**How to search crystals that contain manganese for a target density of states near the Fermi level**

Here we search among 10 crystals that contain manganese for a density of states near the Fermi level of 0.435 states/eV per atom. A result within 0.040 states/eV per atom counts as a match. We calculate the candidates one after another with rSCAN in VASP. The crystal structures used here were relaxed beforehand with a different method, LDA. To guide the search, we can use the mean atomic mass, which is known for all candidates. Here it is:

```
candidate          mean atomic mass (u)
MnCdTeSe (R-3m)                    93.5
Mn4N (P-43m)                       46.8
MnFe3 (Cmmm)                       55.6
MnFe3 (P4/mmm)                     55.6
MnFe2Co2 (I4mm)                    56.9
MnHgTeSe (R-3m)                   115.5
MnGa2Co (Heusler)                  63.3
Mn2CrAlN (P4/mmm)                  40.6
MnCrGa2 (Heusler)                  61.6
ScMn2CrN (P4/mmm)                  44.2
```

When we choose among the candidates, a pattern from earlier results helps. In crystals that contain manganese, those with a higher mean atomic mass mostly have a lower density of states near the Fermi level. We start with Mn4N, whose density of states near the Fermi level comes out as 1.156 states/eV per atom. Since the value exceeds the target, the next candidate should have a higher mean atomic mass. The calculation for MnGa2Co, whose mean atomic mass is 63.3 u, gives 0.367 states/eV per atom. From a straight line through the two most recent results, we aim for a mean atomic mass of about 61.9 u. The nearest candidate left is MnCrGa2, at 61.6 u, and the calculation gives 0.430 states/eV per atom. Because this result is within the tolerance, this crystal is the one we were looking for.